### Tuning Hf2Ag (I4/mmm) to a set lattice parameter a through the pressure

Question: at which pressure does the lattice parameter a of Hf2Ag (I4/mmm) reach 3.1786 Å, within 0.0020 Å? Calculations with MACE-MPA-0 in MACE 0.3.16 answer it. Runs are available only at 0, 1.5, 3 and 6 GPa.

At 3 GPa, the first run gives 3.1966 Å.

Current value: too high. It is known that pressure usually shortens the lattice parameters. That points to 6 GPa, which gives 3.1781 Å.

This is within the tolerance. The search ends.

For exactly 3.1786 Å, interpolation between runs gives about 5.92 GPa.